Exercise: adjusting the strain along [0001] under uniaxial stress to set the volume per atom of GaAlN2 (P3m1)

For GaAlN2 (P3m1), which strain along [0001] under uniaxial stress gives a volume per atom of 10.88 Å³, to within 0.01 Å³? Calculations with SevenNet-l3i5+D3(BJ), run in SevenNet, will tell us. The set of available settings is limited to -1, 0, +1 and +2 %.

The first calculation is made at 0 % and gives 10.94 Å³. The current value is too high, and stretching a crystal usually gives it more volume. This points towards −1 %, where the result is 10.88 Å³. The target of 10.88 Å³ is met within the tolerance, and the search ends here.